To find where the c-axis lattice thermal conductivity at 300 K of AlP (zinc blende) comes to 85.99 W/(m K), within 0.30 W/(m K), we vary the biaxial strain in the (001) plane and calculate each setting with PBEsol in GPAW. Only the settings -1, -0.5, +0.5 and +1 % are available for calculation.

The search opens at -1 % with a result of 87.05 W/(m K). The search starts at an extreme setting, and the value there is too high. That leaves only one direction to go. Setting -0.5 % comes next and yields 85.97 W/(m K). The run at -0.5 %, with 85.97 W/(m K), meets the target of 85.99 W/(m K). The search takes two runs.